Screening crystals of space group P4/mcc that contain arsenic for a target formation energy

We looked for a crystal with a formation energy of -0.551 eV/atom, within 0.020 eV/atom, among 12 crystals of space group P4/mcc that contain arsenic. Each candidate was calculated in turn with PBE in VASP. Earlier calculations had already given the volume per atom for every candidate. These values are collected below.

```
candidate  volume per atom (Å³)
V4PdAs                    14.53
Ta4NiAs                   16.40
Hf4NiAs                   18.69
Dy4NiAs                   24.84
Nb4MnAs                   16.92
V4CuAs                    13.80
Ti4CrAs                   16.26
Ti4MnAs                   16.15
V4CoAs                    13.48
Ho4FeAs                   24.32
Zr4MnAs                   19.79
Hf4MnAs                   19.34
```

For crystals of space group P4/mcc that contain arsenic, earlier work had found that the formation energy tended to be lower when the volume per atom was larger. This served as a guide in choosing candidates.

The first crystal calculated was Ho4FeAs. Its formation energy came out at -0.410 eV/atom.

The result exceeded the target, and a candidate with a larger volume per atom was chosen, Dy4NiAs at 24.84 Å³. This gave -0.546 eV/atom.

It was thus the crystal that had been looked for, with a result matching the target of -0.551 eV/atom.